**Finding the biaxial strain in the (0001) plane at which MgSc2C2 (P-6m2) reaches a given volume per atom**

The task is to determine the biaxial strain in the (0001) plane that brings the volume per atom of MgSc2C2 (P-6m2) to 15.57 Å³, allowing a deviation of 0.03 Å³. Each run is a revTPSS calculation in VASP. Consider only -1, -0.5, 0, +0.5 and +1 %, since runs at any other setting are not possible here.

A first calculation at 0 % gives 15.73 Å³. The value so far is too high. Since stretching a crystal usually gives it more volume, the next setting is −1 %. It gives 15.45 Å³. The line through the two most recent results meets the target at roughly −0.57 %. Rounded to an available setting, this is −0.5 %, giving 15.59 Å³. This lies within the tolerance, and the search ends.